We sought, among 11 crystals that contain gallium, one with a mean nearest-neighbour distance of 1.85 Å, within 0.03 Å. The mean nearest-neighbour distance was calculated for one candidate at a time, using LDA in the unnamed code.

The table below lists the known mean atomic mass of each candidate.

| candidate | structure | mean atomic mass (u) |
|---|---|---|
| AlGa3SbP3 | Pmm2 | 56 |
| GaBiTeSe2 | R3m | 113 |
| Ga2O3 | C2/m | 37 |
| Ga2BSb3 | Cc | 86 |
| Na2Ga3 | I4/mmm | 51 |
| Ga2BiN3 | P3m1 | 65 |
| ScAlGa2O6 | Cm | 31 |
| Al3GaIn2As6 | C2/m | 69 |
| AlGa3SbN3 | Pmm2 | 50 |
| GaAlN2 | P3m1 | 31 |
| Ga2In2Sb3F3 | R3 | 79 |

Among crystals that contain gallium, a higher mean atomic mass has mostly gone with a larger mean nearest-neighbour distance in earlier results. The search was guided by this relation.

We began with Na2Ga3, whose mean nearest-neighbour distance comes out as 2.69 Å. Next, ScAlGa2O6 was chosen for its lower mean atomic mass of 31 u, since the previous value was too high. It yields 1.85 Å. Accordingly, this is the crystal being sought, found after two runs.